### Locating a target minimum direct gap among crystals that contain zinc

Among 10 crystals that contain zinc, one with a minimum direct gap of 1.4 eV, within 0.1 eV, is sought. Candidates are calculated one at a time with vdW-DF2 in SIESTA 5.4.2. The crystal structures had been relaxed beforehand with PBEsol.

The candidates and their known mean atomic mass are these:

\begin{tabular}{lrr}
\hline
candidate & structure & mean atomic mass (u) \\
\hline
MgZnO2 & P3m1 & 30.42 \\
ZnCu2GeS4 & I-42m & 49.17 \\
ZnSnO3 & Pca2\_1 & 46.42 \\
MgZn4CdO6 & Cm & 41.19 \\
ZnSiO3 & R-3 & 28.29 \\
BaZnCO3F2 & P6\_3/m & 37.59 \\
Mg5ZnO6 & C2/m & 23.57 \\
ZnSiO3 & Imm2 & 28.29 \\
CaZnO2 & Pmmn & 34.36 \\
TiZn2SnO6 & R3 & 39.33 \\
\hline
\end{tabular}

Among crystals that contain zinc, a higher mean atomic mass has mostly come with a smaller minimum direct gap in earlier results, which guides the selection.

The calculation for ZnCu2GeS4, taken first, yields 0.6 eV.

The result is too low, which points to a lower mean atomic mass. The next candidate is therefore ZnSnO3, with a mean atomic mass of 46.42 u, and it gives 0.9 eV.

A straight line through the last two results puts the target at a mean atomic mass of about 41.84 u. Of the crystals left, MgZn4CdO6 comes nearest, at 41.19 u, and gives 1.1 eV.

A straight line through the two latest results suggests a mean atomic mass near 33.34 u. The remaining crystal closest to it is CaZnO2 (34.36 u), with a result of 3.3 eV.

Drawn through the last two results, a straight line meets the target at a mean atomic mass of about 40.26 u. Nearest among those left is TiZn2SnO6, at 39.33 u. It yields 3.0 eV.

The search ends here. Its guiding rule and the values found so far require a mean atomic mass between 39.33 u and 41.19 u, a range that none of the untried candidates occupies. The closest value, 1.1 eV, was found for MgZn4CdO6.